### Pressure as a means of adjusting the volume per atom of Mg2SiGeN4 (I-4)

We searched for the pressure at which the volume per atom of Mg2SiGeN4 (I-4) equals 10.854 Å³ to within 0.030 Å³. All runs used PBE as implemented in GPAW. Runs can be performed at 0, 2.5, 5 and 10 GPa, and at no other setting.

The first run, at 0 GPa, gave 11.483 Å³. So far the result is too high. It is known that pressure lowers the volume per atom. The search therefore moves to 2.5 GPa. There the value is 11.312 Å³. A straight line through the last two runs reaches the target at about 9.2 GPa. The nearest available setting is 10 GPa, which gave 10.857 Å³. This meets the tolerance. In total, the search required three runs.